Problem: find a crystal among 12 indium vacancies in crystals that contain phosphorus with a defect formation energy of 2.32 eV, within 0.06 eV. Method: calculate the defect formation energy with MACE-MPA-0 in MACE, candidate by candidate. The table below lists the outward shift of the neighbours of every candidate, taken from earlier calculations.

| candidate | crystal structure | defect | mean outward shift of neighbours (Å) |
|---|---|---|---|
| InPS4 | I-4 | In vacancy, cell of 29 atoms | 0.433 |
| In4AsPO10 | P1 | In vacancy (site 4 of 4), cell of 31 atoms | 0.129 |
| In6SbAsP4 | Pm | In vacancy (site 1 of 6), cell of 23 atoms | -0.165 |
| In4SbAs2P | Pmm2 | In vacancy (next to 2 As and 2 P), cell of 31 atoms | -0.180 |
| Ga2InP3 | I-4m2 | In vacancy, cell of 29 atoms | -0.232 |
| In6P5N | C222 | In vacancy (next to 1 N), cell of 23 atoms | 0.429 |
| In3AsPN | Imm2 | In vacancy (next to 2 N and 2 P), cell of 29 atoms | 0.089 |
| In2PN | R3m | In vacancy (next to 3 N and 1 P), cell of 27 atoms | 0.330 |
| AlInP2 | P-4m2 | In vacancy, −1% biaxial strain in the (001) plane, cell of 31 atoms | -0.244 |
| Ga2In3As4P | R3m | In vacancy (next to 3 As and 1 P), cell of 29 atoms | -0.328 |
| In3As2P | Imm2 | In vacancy (next to 3 As and 1 P), cell of 29 atoms | -0.261 |
| In6As5P | P3m1 | In vacancy (site 1 of 6), cell of 35 atoms | -0.141 |

For indium vacancies in crystals that contain phosphorus, earlier results show that outward shift of the neighbours and defect formation energy mostly rise together: a larger outward shift of the neighbours usually means a higher defect formation energy. The choice follows from this.

The first candidate is the In vacancy in In2PN, with a defect formation energy of 2.59 eV. To bring the value down, we pick a crystal whose outward shift of the neighbours is smaller: the In vacancy in In4AsPO10, at 0.129 Å. The result is 4.12 eV. The result for the In vacancy in In4AsPO10 moved away from the target, against the rule of thumb, so the outward shift of the neighbours is not all that counts. The search continues. Since the value is too high, we choose the In vacancy in In3As2P, whose outward shift of the neighbours is smaller, at -0.261 Å. Its result is 2.26 eV. This is the crystal we were looking for, so the search ends here.